The task: among 9 crystals of space group I-42d, find one with a transverse speed of sound of 1.733 km/s, give or take 0.060 km/s. Each candidate is calculated separately with PET-MAD-S 1.6, using UPET.

Earlier calculations give the volume per atom for each candidate, as listed here.

| candidate | volume per atom (Å³) |
|---|---|
| BSi2As | 16.23 |
| Hf2GeN4 | 12.56 |
| GaCuS2 | 18.64 |
| GaCuTe2 | 27.42 |
| CdSiAs2 | 23.97 |
| GaAgSe2 | 24.87 |
| CdPbAs2 | 29.88 |
| GaCuSe2 | 21.88 |
| NaGaS2 | 22.77 |

Earlier results for crystals of space group I-42d show that those with a larger volume per atom mostly have a lower transverse speed of sound. We use this to guide the choice. Starting with NaGaS2, we get 1.920 km/s. Too high a result points to a larger volume per atom, and CdSiAs2, at 23.97 Å³, is calculated next, yielding 2.600 km/s. The value for CdSiAs2 went the wrong way. This shows that the volume per atom is only a rough guide. Since the result exceeds the target, the next candidate has a larger volume per atom. This is CdPbAs2 (29.88 Å³), which gives 1.730 km/s. This crystal fits the target, and the search is done.